# Finding the biaxial strain in the (010) plane at which Ca2Ga3Ag3 (Pm) reaches the wanted strain normal to the plane

For Ca2Ga3Ag3 (Pm), the aim is to find the biaxial strain in the (010) plane at which the strain normal to the plane becomes 2.648 %, within 0.200 %. This was done with PBE, using GPAW 26.7.0. Keep in mind that we can run it at -3, -1.5, +1.5 and +3 %, and at no other setting.

Starting at -1.5 %, the result was 1.170 %. Up to now the value is too low. It is known that a crystal that is stretched in a plane usually gets thinner across it. Following that, the search moves on to -3 %, where the result is 2.521 %. That meets the target within the tolerance, so there was no need to go further. In all, the search used two runs.